Task: determine the biaxial strain in the (0001) plane for which the band gap of GeBi3SbTe7 (P3m1) equals 0.266 eV to within 0.009 eV, using rev-vdW-DF2 calculations in Quantum ESPRESSO. The runs are restricted to -1.2, 0, +1.2 and +2.4 %, and no other settings are available.

The first run, at 0 %, gives 0.328 eV. This is too high, and one run does not show which way to go, so a second run is made at -1.2 %. It gives 0.396 eV.

A straight line through the two latest results meets the target near +1.1 %, so the next run is at +1.2 %: 0.267 eV. That lies within the tolerance, and the search is complete after three runs.